The question is which of 11 crystals that contain aluminium has a minimum direct gap of 0.66 eV within 0.10 eV. To answer it, we calculate the minimum direct gap with PBEsol in SIESTA, taking the candidates one by one. Earlier calculations provide the formation energy for each of the candidates, and we collect these values in the table that follows.

```json
[
  {"candidate": "Al2O3 (C2/m)", "formation energy (eV/atom)": -3.05},
  {"candidate": "AlTlAsP (Cc)", "formation energy (eV/atom)": -0.15},
  {"candidate": "AlInP2 (R3m)", "formation energy (eV/atom)": -0.36},
  {"candidate": "Al5Sb4As (R3m)", "formation energy (eV/atom)": -0.16},
  {"candidate": "Al2InAs2P (Imm2)", "formation energy (eV/atom)": -0.38},
  {"candidate": "Sr2TaAlS6 (C2/m)", "formation energy (eV/atom)": -1.55},
  {"candidate": "AlGa3InN5 (R3m)", "formation energy (eV/atom)": -0.74},
  {"candidate": "Al3InO6 (C2/m)", "formation energy (eV/atom)": -2.59},
  {"candidate": "AlAs2N3 (Cm)", "formation energy (eV/atom)": -0.23},
  {"candidate": "Al2O3 (Pnma)", "formation energy (eV/atom)": -2.83},
  {"candidate": "Al5As3P2 (R3m)", "formation energy (eV/atom)": -0.50}
]
```

For crystals that contain aluminium, earlier results suggest that the formation energy and the minimum direct gap tend to move in opposite directions: a higher formation energy mostly comes with a smaller minimum direct gap. This helps us choose among the candidates.

For the first candidate, Al5As3P2, the minimum direct gap comes to 2.18 eV.

As the last result is too high, we pick AlTlAsP, whose formation energy of -0.15 eV/atom is higher, and find 0.51 eV.

If we draw a straight line through the last two results, the target falls at a formation energy of roughly -0.18 eV/atom. The closest remaining candidate is Al5Sb4As, at -0.16 eV/atom, which yields 0.44 eV.

Contrary to the rule of thumb, Al5Sb4As took us further from the target, which shows that the formation energy does not decide everything. The search goes on. Since the value is too low, the search turns to a lower formation energy, choosing AlInP2 (-0.36 eV/atom). It gives 1.64 eV.

A straight line through the last two results puts the target at a formation energy of about -0.20 eV/atom. Of the crystals left, AlAs2N3 comes nearest, with -0.23 eV/atom, and it gives 0.63 eV.

This crystal thus meets the target of 0.66 eV within the tolerance, and the search is complete after five runs.